To establish the biaxial strain in the (0001) plane that gives AlGaInP3 (P3m1) a minimum direct gap of 1.904 eV (tolerance 0.008 eV), a series of HSE06@PBE calculations was performed with GPAW 26.7.0. The geometries were taken from earlier relaxations performed with PBE. Runs are available at -3, -2, -1 and 0 % and at no other settings.

The first calculation, at 0 %, gave 1.766 eV. The result at the limiting setting was too low, which left a single direction open for the search. The value obtained with -1 % was 1.843 eV. A linear estimate based on the last two runs places the target near -1.8 %. We therefore calculated at -2 %, the closest available setting, and obtained 1.899 eV. With this value inside the tolerance, the search was concluded.